We look for a crystal among 11 films with (11-20) faces with a minimum direct gap of 0.8 eV. A deviation of up to 0.1 eV is accepted. Each candidate is calculated separately with SIESTA at the PBEsol+D3(BJ) level.

The table below shows the mean nearest-neighbour distance for each candidate. These values come from earlier calculations.

| candidate | crystal structure | film | mean nearest-neighbour distance (Å) |
|---|---|---|---|
| MgZnO2(11-20) | P3m1 | 4.9 Å | 1.9181 |
| Sr2IN(11-20) | R-3m | 5.9 Å | 2.6565 |
| Zn3Cd2S5(11-20) | R3m | 3.9 Å | 2.3092 |
| Zn2AsBr(11-20) | R3m | 4.1 Å | 2.3842 |
| Cd2HgS3(11-20) | P3m1 | 6.2 Å | 2.4791 |
| CdS(11-20) | wurtzite | 8.3 Å | 2.4696 |
| AlInP2(11-20) | R3m | 8.1 Å | 2.3952 |
| CdZnS2(11-20) | P3m1 | 5.9 Å | 2.3452 |
| MgHgS2(11-20) | R3m | 6.1 Å | 2.4353 |
| RbLaF4(11-20) | R-3m | 6.2 Å | 2.3809 |
| LaAgF4(11-20) | R-3m | 8.3 Å | 2.3317 |

Earlier results for films with (11-20) faces show a trend. Those with a larger mean nearest-neighbour distance mostly have a smaller minimum direct gap. We use this to guide the choice.

First up is LaAgF4(11-20), with a minimum direct gap of 2.7 eV. Too high. We move to a larger mean nearest-neighbour distance and try Sr2IN(11-20) (2.6565 Å). The result is 0.5 eV. This is too low. So we pick a crystal with a smaller mean nearest-neighbour distance: Cd2HgS3(11-20), at 2.4791 Å. It gives 1.6 eV. Status: finished, no crystal found. From the results and the search rule, the wanted crystal would need a mean nearest-neighbour distance from 2.4791 Å to 2.6565 Å. No remaining candidate has a mean nearest-neighbour distance in that span. The closest value was the one for Sr2IN(11-20), at 0.5 eV.